Suppose we want the minimum direct gap of HgI (I4/mmm) to be 2.152 eV, within 0.010 eV. At which pressure does this happen? We find out through calculations with r2SCAN, run in Quantum ESPRESSO. The geometry of each crystal was taken from a previous relaxation, which used HSE06+D3 as its method. Only 0, 0.5, 1 and 2 GPa are available as settings for the runs, and any answer must be chosen from among them.

To get started, we calculate at 0 GPa and obtain 2.288 eV.

Since the first run sat at the edge of the available settings and its value was too high, all remaining candidates lie on one side. Of these, 1 GPa comes next, and it gives 2.150 eV.

This is close enough to 2.152 eV to count as a match, so no further runs are needed. In total we made two runs.

Interpolating between the calculated points, we estimate that the value would be exactly 2.152 eV at roughly 0.986 GPa.